At what pressure does GeTeO4 (Cmmm) have a mean nearest-neighbour distance of 1.9191 Å, within 0.0030 Å? This is determined by calculation, using PBEsol in GPAW. Only the settings 0, 5, 10, 15 and 20 GPa are available for calculation.

The initial run was made at 0 GPa and gave 1.9622 Å. Because pressure usually brings the atoms closer together, a value that is too high points towards 5 GPa. That setting is run next and yields 1.9461 Å. On a linear estimate the target lies at roughly 13.4 GPa, so the next run was at 15 GPa. It gives 1.9193 Å. The value falls within tolerance, which concludes the search after three runs.